## Searching crystals of space group P-42m for a target volume per atom

This search covers 12 crystals of space group P-42m. The goal is a volume per atom of 29.628 Å³, within 0.700 Å³. Each candidate is calculated in turn with PET-OMat-S in UPET.

The mean atomic mass is already known for each candidate. It is listed below.

```
candidate    mean atomic mass (u)
Ga2NiTe4                      101
SrLiAl2InP4                    43
ScAl2BN4                       21
Ga4As2PN                       59
ZnIn2S4                        60
Al4As2PN                       38
B4As2PN                        30
In4As2PN                       82
GeSnC6                         33
ScAl2InN4                      34
MgCd5As4                       89
Y2ScGaN4                       44
```

Candidates are chosen with one trend in mind. In earlier results for crystals of space group P-42m, those with a higher mean atomic mass mostly show a larger volume per atom.

1. The search starts with ZnIn2S4. The result is 24.752 Å³.
2. The value is too low. The next crystal, In4As2PN, has a higher mean atomic mass of 82 u. The result is 24.928 Å³.
3. The result is below the target. The next candidate should have a higher mean atomic mass. That is Ga2NiTe4, at 101 u, which gives 29.657 Å³.

The search is complete after three runs. This crystal meets the target.